Target band gap of Na2SO4 (Fddd): scan in biaxial strain in the (001) plane

This section finds the biaxial strain in the (001) plane giving Na2SO4 (Fddd) a band gap of 4.990 eV, within 0.010 eV, using PBEsol calculations in VASP. The data set contains runs at 0, +1.5, +3 and +4.5 % and at no other settings.

Run 1: 0 %, result 5.094 eV.
Result of the first run, at an extreme setting: too high. Settings on one side are therefore excluded, and +3 % is run next. It gives 4.891 eV.
A linear estimate based on the last two runs gives +1.5 %. The closest available setting is +1.5 %. It yields 4.991 eV.
This is within the tolerance, and the search ends.

All runs, in chronological order:

```
strain (%),band gap (eV)
0,5.094
3,4.891
1.5,4.991
```